## Finding the biaxial strain in the (0001) plane that gives Zn3TeSeS (P3m1) its wanted strain normal to the plane

This search asks at which biaxial strain in the (0001) plane Zn3TeSeS (P3m1) reaches a strain normal to the plane of 0.91 %, within 0.10 %. GPAW with PBE+D3(BJ) supplies the values. The available runs use -1.5, -0.75, +0.75 and +1.5 %, and nothing lies in between.

A first run at +0.75 % returns -0.47 %. The current result is too low. Since a crystal that is stretched in a plane usually gets thinner across it, the next run moves to -0.75 %, which gives 0.48 %. Drawing a straight line through the last two results, we expect the target at about -1.43 %. The closest setting we can use is -1.5 %, which yields 0.97 %. This meets the target of 0.91 % within the tolerance, after three runs in total.

The table below lists every run described above, in the order in which we make them.

```
strain (%)  normal strain (%)
0.75                    -0.47
-0.75                    0.48
-1.5                     0.97
```